# Tuning the lattice parameter b of ZrCr3N4 (Cmmm) by means of the pressure

The aim here is to find the pressure at which ZrCr3N4 (Cmmm) has a lattice parameter b of 8.4490 Å, within 0.0050 Å, using PBE calculations in VASP. Calculations can be carried out only at 0, 3, 6 and 9 GPa, so any answer is restricted to these settings.

At 0 GPa, the initial run yields 8.5549 Å.

Because pressure usually shortens the lattice parameters and the current value is too high, the workflow selects 6 GPa as the next setting. It returns 8.4837 Å.

A linear estimate from the last two results puts the target at roughly 8.9 GPa, so the next run is at 9 GPa. It gives 8.4502 Å.

That is within the tolerance of the target value, and no further runs are needed.